### Finding a crystal with a wanted minimum direct gap among crystals of three elements

Among 10 crystals of three elements, I looked for one with a minimum direct gap of 5.7 eV, within 0.1 eV, calculating the minimum direct gap with PBE+D3(BJ) in VASP for one candidate at a time. For the structures themselves, I relied on an earlier relaxation with PBE.

Each candidate's mean atomic mass, known in advance, is given below:

| candidate | structure | mean atomic mass (u) |
|---|---|---|
| InCuO2 | R-3m | 52.59 |
| AlPO4 | P3_221 | 20.33 |
| LiAgF2 | Pmn2_1 | 38.20 |
| LaSO | Cmce | 62.32 |
| NaCu7O4 | C2/m | 44.32 |
| GaAlN2 | Cm | 31.18 |
| K5Sr2As3 | I4/mmm | 59.55 |
| Al5As2P3 | R3m | 37.77 |
| Al2InP3 | P3m1 | 43.62 |
| SrCaGe | Pnma | 66.78 |

The search was guided by a trend seen in earlier results for crystals of three elements, namely that a higher mean atomic mass mostly comes with a smaller minimum direct gap.

The first candidate was LiAgF2, for which the minimum direct gap came out as 1.7 eV. That is too low, so I took a crystal with a lower mean atomic mass next: AlPO4, with a mean atomic mass of 20.33 u. It gave 5.7 eV. That result identifies the crystal I was looking for, and no further candidates were examined.